**Selecting one of the films with (010) faces by its ionisation energy**

The target is an ionisation energy of 5.523 eV with a tolerance of 0.070 eV, among 10 films with (010) faces. Calculations use RPBE in GPAW 26.7.0, one candidate at a time. Before these calculations, the structures were relaxed with PBE. From earlier calculations, the candidates have the following band gaps:

```
candidate         crystal structure    film  band gap (eV)
Ge3TeSeS(010)                    Cm   4.0 Å          1.120
Al2Ga2AsP3(010)                  Cm   7.8 Å          1.776
Al5GaAs4P2(010)                  Cm  12.0 Å          1.125
Ga3AsP2(010)                   Imm2  17.8 Å          1.056
ZrHfO4(010)                    Pmmn   7.2 Å          3.637
SiO2(010)                        Cc   8.8 Å          1.844
ZnSiN2(010)                  Pna2_1   9.5 Å          2.470
HfO2(010)                    P2_1/c   7.8 Å          1.773
Ge2Sn2Te3Se(010)                 Cm   8.6 Å          0.740
SnSiO4(010)                    Cmmm   9.8 Å          1.300
```

Among films with (010) faces, a larger band gap has mostly gone with a higher ionisation energy in earlier results, and the search uses this.

We begin with Al5GaAs4P2(010). Its ionisation energy comes out as 5.138 eV.

The last result is below the target, so HfO2(010) follows, whose band gap of 1.773 eV is larger. It yields 3.645 eV.

HfO2(010) goes against the rule of thumb, since its result lies further from the target. The band gap alone does not decide the outcome. To raise the value, the next choice has a larger band gap: ZrHfO4(010), with 3.637 eV, giving 5.818 eV.

Since the value exceeds the target, we pick SiO2(010), with a smaller band gap of 1.844 eV. Its result is 6.127 eV.

The result for SiO2(010) moved away from the target, against the rule of thumb, so the band gap is not all that counts. The search continues. Since the value exceeds the target, we pick Al2Ga2AsP3(010), with a smaller band gap of 1.776 eV. Its result is 5.546 eV.

That matches the target of 5.523 eV, and the search among the crystals stops here.